The biaxial strain in the (001) plane at which the in-plane stress of ReMoO6 (P4/mmm) equals -14.51 GPa within 1.00 GPa is sought. Calculations are carried out with PBE in SIESTA 5.4.2. Only the settings -2, -1, +1 and +2 % are available for runs.

The initial setting is +1 %, for which the calculation gives 5.91 GPa.

Because more stretching needs more tensile stress and the current value is too high, -1 % is chosen for the next run. It yields -6.51 GPa.

A straight line through the last two runs reaches the target at about -2.3 %. The nearest available setting, -2 %, is used next and gives -14.12 GPa.

This result is accepted as within the tolerance, and the search is concluded.

The runs described in this section are collected below in the sequence in which they were made.

| strain (%) | in-plane stress (GPa) |
|---|---|
| 1 | 5.91 |
| -1 | -6.51 |
| -2 | -14.12 |